## Target minimum direct gap for MoSe2 (R3m): scan of strain along [11-20] under uniaxial stress

At which strain along [11-20] under uniaxial stress does the minimum direct gap of MoSe2 (R3m) reach 2.129 eV within 0.009 eV? Determined by calculations with HSE06+D3 in VASP. Calculations can be run at -3, -2, -1 and 0 % and at no other settings.

First run at −3 % gives 2.149 eV.

With the value from the extreme setting too high, the search moves inward to −2 %, which gives 2.103 eV. Neither −3 % nor −2 %, the two settings whose results enclose 2.129 eV, is within tolerance. −3 % is closer, giving 2.149 eV. A straight line between them places the target at approximately −2.6 %.